**Films with (110) faces: selection by ionisation energy**

The ionisation energy of 11 films with (110) faces is calculated one by one with PBE (Quantum ESPRESSO 7.5) until one reaches 5.18 eV within 0.10 eV. Mean nearest-neighbour distance for each candidate, from earlier calculations:

```
candidate,crystal structure,film,mean nearest-neighbour distance (Å)
Ba3ZnP2S(110),P4/mmm,9.9 Å,2.7239
InN(110),zinc blende,10.7 Å,2.1470
HgTe(110),zinc blende,11.8 Å,2.8368
SiGeO4(110),C222_1,5.1 Å,1.6679
AlAs(110),–,"12 Å, As at the surface",2.4643
Ta2O5(110),Cmmm,3.7 Å,1.8975
SiO2(110),rutile,9.0 Å,1.7461
TiO2(110),rutile,6.6 Å,1.8600
CuBr(110),zinc blende,6.1 Å,2.3775
CaSeO3(110),Pnma,5.2 Å,1.8245
Cs3K2Cl5(110),P4/mmm,8.6 Å,3.3845
```

The choice of candidates relies on earlier results for films with (110) faces, in which a larger mean nearest-neighbour distance has mostly come with a lower ionisation energy.

Ba3ZnP2S(110) first. Result 3.34 eV. Below target, so smaller mean nearest-neighbour distance next: InN(110), mean nearest-neighbour distance 2.1470 Å, gives 5.21 eV. Accepted as the crystal looked for. Total: two runs.